The search covers 13 crystals of two elements, with a target volume per atom of 16.8 Å³ and a tolerance of 0.8 Å³. The volume per atom of one candidate at a time is calculated with PET-OMat-S+D3(BJ) in UPET. Each candidate is listed below with its mean atomic mass, which is already known.

```
candidate          mean atomic mass (u)
CuBr (P4/nmm)                        72
GeO2 (P6_222)                        35
TiCl4 (C2/c)                         38
SnO2 (Pccn)                          50
MgI2 (CdI2 type)                     93
Zr3N4 (Fd-3m)                        47
AsF5 (I4/m)                          28
AlTe (C2/m)                          77
ZrBr4 (P2/c)                         82
RuSe2 (Pnnm)                         86
AlP (zinc blende)                    29
Al4C3 (R-3m)                         21
Te2C (rutile)                        89
```

Among crystals of two elements, those with a higher mean atomic mass have mostly had a larger volume per atom in earlier results, and the search uses this as a guide.

The first candidate is CuBr, with a calculated volume per atom of 20.5 Å³. With the result too high, the search turns to a lower mean atomic mass. SnO2, with 50 u, gives 18.4 Å³. Linear estimation from the last two results places the target near a mean atomic mass of 33 u. The closest remaining candidate is GeO2, at 35 u, which gives 16.6 Å³. This matches the target within the tolerance, so this crystal is the one sought.